**Search over pressure for the target band gap of Sc2AlInN4 (Pmmm)**

Runs with PBEsol in VASP determine at which pressure the band gap of Sc2AlInN4 (Pmmm) equals 0.707 eV, within 0.006 eV. Only the settings 0, 5, 10, 15 and 20 GPa are available for runs.

The first run, at 0 GPa, gives 0.776 eV. The first run uses a setting at the end of the available range and gives a value that is too high. Only settings on one side remain, so the next run uses 10 GPa, which gives 0.720 eV.

Since the last step did not go far enough, the next run lies beyond it, at 15 GPa, and gives 0.691 eV. The search ends without a match. 10 GPa and 15 GPa are adjacent settings whose results enclose the target of 0.707 eV, but neither lies within the tolerance. The best result comes from 10 GPa, which gives 0.720 eV. Interpolating linearly, the target corresponds to about 12.2 GPa.